### Finding the pressure that gives BaSi2 (P6/mmm) the wanted volume per atom

To find the pressure that gives BaSi2 (P6/mmm) a volume per atom of 24.86 Å³ (within 0.06 Å³), I ran VASP 6.6.1 with PBE at several settings. We can only run it at 0, 0.5, 1, 1.5 and 2 GPa.

At 0 GPa, the result was 25.62 Å³. We are too high at this point. It is known that pressure lowers the volume per atom. That points to 1 GPa, which gives 24.89 Å³. This lies within the tolerance of the target. The search took two runs.